**Which of the crystals that contain strontium has the wanted Debye temperature?**

The aim is to find, among 13 crystals that contain strontium, a crystal whose Debye temperature is 551.36 K within 20.00 K. We calculate one candidate after another, using AM05 in SIESTA 5.4.2.

The mean atomic mass needs no new calculation. The values for all candidates are these:

| candidate | mean atomic mass (u) |
|---|---|
| SrTiO3 (cubic perovskite) | 36.70 |
| SrLa (WC type) | 113.27 |
| SrTl (CsCl type) | 146.00 |
| BaSr2Nb3O9 (P-3m1) | 49.02 |
| SrLa (R-3m) | 113.27 |
| Sr2TiSnO6 (Fm-3m) | 43.78 |
| SrCaO2 (R-3m) | 39.92 |
| SrO (rock salt) | 51.81 |
| SrCu2S2 (I4/mmm) | 55.77 |
| SrCd (CsCl type) | 100.02 |
| SrMg (CsCl type) | 55.96 |
| SrSnO3 (cubic perovskite) | 50.87 |
| SrPd2 (cubic Laves) | 100.15 |

Previous results for crystals that contain strontium point to a simple trend, in which those with a higher mean atomic mass mostly have a lower Debye temperature. The choice of candidates follows this trend.

The first candidate is SrCd, and its Debye temperature comes out as 193.38 K.

To bring the result up, we choose SrTiO3, whose mean atomic mass is lower at 36.70 u. The calculation gives 701.32 K.

The straight line through the last two results meets the target at a mean atomic mass of about 55.39 u, so SrCu2S2, with 55.77 u, comes next. It gives 317.95 K.

A straight line through the last two results puts the target at a mean atomic mass of about 44.16 u. Of the candidates left, Sr2TiSnO6 comes nearest (43.78 u), and it gives 603.32 K.

A linear estimate from the last two results places the target near a mean atomic mass of 45.96 u. The closest remaining candidate is BaSr2Nb3O9, at 49.02 u, which gives 553.58 K.

So this is the crystal in question, and no further candidates need to be checked.